Among 14 crystals that contain indium, one with a band gap of 0.502 eV within 0.100 eV is sought. Candidates are calculated one after another using RPBE in GPAW 26.7.0. The calculations start from structures that had already been relaxed with PBE.

The following table gives the known mean atomic mass of every candidate.

| candidate | structure | mean atomic mass (u) |
|---|---|---|
| In2SbP | P-4m2 | 96 |
| InAgBi2 | Immm | 160 |
| Sc2InN3 | Immm | 41 |
| CsInTeSe | Fmmm | 114 |
| Ga4In2Sb5P | Pm | 96 |
| YGa2InO6 | Cm | 44 |
| ScInSiGeO7 | P1 | 34 |
| Sc3InO6 | Cm | 35 |
| InN | wurtzite | 64 |
| ScGaIn2O6 | R3 | 44 |
| AlInAs2 | R3m | 73 |
| ScInGe2O7 | C2 | 38 |
| In3Ge2BiSe8 | C222 | 95 |
| AlIn3O6 | R-3 | 47 |

The choice of candidates rests on a trend seen in earlier results for crystals that contain indium, where a higher mean atomic mass mostly comes with a smaller band gap.

1. For the first candidate, AlIn3O6, the calculation gives 1.643 eV.
2. As the result exceeds the target, the next candidate has a higher mean atomic mass. This is AlInAs2, at 73 u, which gives 0.507 eV.

With its result inside the tolerance, this crystal is the one sought, and no further candidates are examined.